### Tuning the volume per atom of HfNbN2 (C2/m) by varying the strain along [100] under uniaxial stress

Using PBE in the unnamed code, we searched for the strain along [100] under uniaxial stress at which HfNbN2 (C2/m) has a volume per atom of 11.27 Å³, within 0.01 Å³. Only -1.2, 0, +1.2 and +2.4 % are available as settings for the runs.

We started at 0 %. This gives 11.24 Å³. It is known that stretching a crystal usually gives it more volume. The result so far was too low, so the next setting was +1.2 %. This gave 11.31 Å³. The search ended without a setting that meets the tolerance. The results for the neighbouring settings 0 % and +1.2 % bracket the target of 11.27 Å³, yet both miss it. 0 % comes closest, at 11.24 Å³. A linear fit between the two points crosses the target at about +0.5 %.